Which of the crystals that contain copper has the wanted bulk modulus: work so far

Using PET-MAD-S 1.6 in UPET, we calculate the bulk modulus of 15 crystals that contain copper one at a time until we find one at 94.8 GPa, within 5.0 GPa. Previous calculations supply the volume per atom of each candidate. They are summarised in the following table.

```
candidate,structure,volume per atom (Å³)
Ga2InCu3Se3S3,P31m,21.3
AlCuTe2,R3m,27.5
CuO,wurtzite,11.2
Hf3CuN4,Pm-3m,11.1
Cd2Cu4Si2Te7Se,P1,27.6
Al4CuRh,I422,15.1
MgCuSe2,P-6m2,22.0
GaCuO2,R-3m,10.9
AlCuAg4,Pm,16.0
TiZnCu2Se4,I-42m,21.9
AlCu2Ru,P-3m1,12.9
Y2TlCuS4,Cmcm,23.0
GaCuSeS,Pmm2,20.2
Cu2GeS3,Cm,18.5
Cu2Ag3PdSn2,Pm,16.8
```

Among crystals that contain copper, a larger volume per atom has mostly gone together with a lower bulk modulus in earlier results. That trend helps decide which candidate to try next.

A first run for MgCuSe2 yields 60.2 GPa. This falls short of the target. A candidate with a smaller volume per atom is needed, and Cu2GeS3, with a volume per atom of 18.5 Å³, gives 72.9 GPa. From a linear estimate through the last two points, the target corresponds to a volume per atom near 12.5 Å³. The closest candidate left is AlCu2Ru, at 12.9 Å³, which yields 156.2 GPa. A straight line through the last two results puts the target at a volume per atom of about 17.0 Å³. Of the remaining candidates, Cu2Ag3PdSn2 (16.8 Å³) comes nearest, and it gives 92.7 GPa. This crystal is the one we were looking for, so the search stops here.